We search 9 films that contain phosphorus for one with an electron affinity of 3.601 eV. A deviation of up to 0.020 eV is accepted. Each candidate is calculated in turn with PBE in Quantum ESPRESSO.

The following table lists the band gap of the candidates. Each value is taken from earlier calculations.

```json
[
  {"candidate": "Al2In3As4P(11-20)", "crystal structure": "R3m", "film": "4.2 Å", "band gap (eV)": 1.78},
  {"candidate": "AlGa2As2P(11-20)", "crystal structure": "P3m1", "film": "10.0 Å", "band gap (eV)": 0.90},
  {"candidate": "AlGaSbP(11-20)", "crystal structure": "P3m1", "film": "8.3 Å", "band gap (eV)": 1.19},
  {"candidate": "Ga5As4P(11-20)", "crystal structure": "R3m", "film": "4.0 Å", "band gap (eV)": 1.59},
  {"candidate": "Ga5Sb2As2P(100)", "crystal structure": "Imm2", "film": "4.2 Å", "band gap (eV)": 1.30},
  {"candidate": "Al2Ga2AsP3(11-20)", "crystal structure": "R3m", "film": "5.9 Å", "band gap (eV)": 0.49},
  {"candidate": "B3P2N(110)", "crystal structure": "–", "film": "10 Å, N at the surface", "band gap (eV)": 0.74},
  {"candidate": "Al2GaAs2P(010)", "crystal structure": "Imm2", "film": "18.0 Å", "band gap (eV)": 1.04},
  {"candidate": "B2PN(11-20)", "crystal structure": "R3m", "film": "5.8 Å", "band gap (eV)": 1.18}
]
```

Earlier results for films that contain phosphorus show a pattern. Those with a larger band gap mostly have a smaller electron affinity. This guides our choice among them.

1. Al2GaAs2P(010) is the first candidate. It gives an electron affinity of 4.205 eV.
2. This result is too high. A crystal with a larger band gap is tried next. That is Al2In3As4P(11-20), with a band gap of 1.78 eV. It gives 3.590 eV.

This crystal meets the target within the tolerance. No further candidates are needed.